Adjustment of biaxial strain in the (001) plane to reach a prescribed volume per atom for BPO4 (I-4)

At which biaxial strain in the (001) plane does the volume per atom of BPO4 (I-4) come to 10.73 Å³, within 0.03 Å³? This is answered by PBE calculations carried out in ABINIT. Results can be obtained at -3, -2, -1 and 0 % and at no intermediate or additional settings.

At 0 %, a value of 10.99 Å³ is obtained. It is known that stretching a crystal usually gives it more volume. With the current value too high, -1 % was therefore chosen next, and 10.83 Å³ was obtained. A linear estimate from the last two runs puts the target near -1.6 %. At -2 %, the closest setting available, 10.67 Å³ is obtained. The target of 10.73 Å³ is bracketed by the adjacent settings -2 % and -1 %, neither of which is close enough. The best available result is therefore 10.67 Å³, from -2 %. A straight line between the two results reaches 10.73 Å³ at approximately -1.6 %.